Among 13 crystals that contain calcium, we look for one whose elastic constant C12 equals 67.95 GPa within 3.00 GPa. MACE calculates the elastic constant C12 at the MACE-MPA-0 level for one candidate at a time.

We already know the mean nearest-neighbour distance of each candidate from earlier calculations, listed here.

<table>
<tr><th>candidate</th><th>mean nearest-neighbour distance (Å)</th></tr>
<tr><td>CaMgS2 (R-3m)</td><td>2.6987</td></tr>
<tr><td>Ca4ZnO5 (I4/mmm)</td><td>2.2711</td></tr>
<tr><td>CaAlCdSi2 (P3m1)</td><td>2.6878</td></tr>
<tr><td>CaBeSeS (P3m1)</td><td>2.3711</td></tr>
<tr><td>Ca6GaN5 (P6_3/mcm)</td><td>2.2353</td></tr>
<tr><td>CaRu2PbO6 (P4/mmm)</td><td>2.1392</td></tr>
<tr><td>CaSn2PbO6 (P4/mmm)</td><td>2.2045</td></tr>
<tr><td>BaCaC2O6 (R-3m)</td><td>1.5744</td></tr>
<tr><td>CaPbSe2 (R-3m)</td><td>3.0258</td></tr>
<tr><td>CaAg4As2 (R-3m)</td><td>2.7724</td></tr>
<tr><td>BaCaTa2O6 (P4/mmm)</td><td>2.1908</td></tr>
<tr><td>CaTiTeO2 (P4/mmm)</td><td>2.3415</td></tr>
<tr><td>Ca3NbAs2C (P-6m2)</td><td>2.6286</td></tr>
</table>

For crystals that contain calcium, earlier results link a larger mean nearest-neighbour distance to a lower elastic constant C12 in most cases, and the search follows this trend.

1. The first candidate is CaAlCdSi2, with an elastic constant C12 of 30.76 GPa.
2. To raise the value, we pick a crystal with a smaller mean nearest-neighbour distance, CaTiTeO2 at 2.3415 Å. It gives 115.29 GPa.
3. The straight line through the two latest results hits the target near a mean nearest-neighbour distance of 2.5354 Å. Ca3NbAs2C, at 2.6286 Å, is the nearest remaining choice and returns 66.20 GPa.

This crystal satisfies the target of 67.95 GPa within the tolerance, and the search closes after three runs.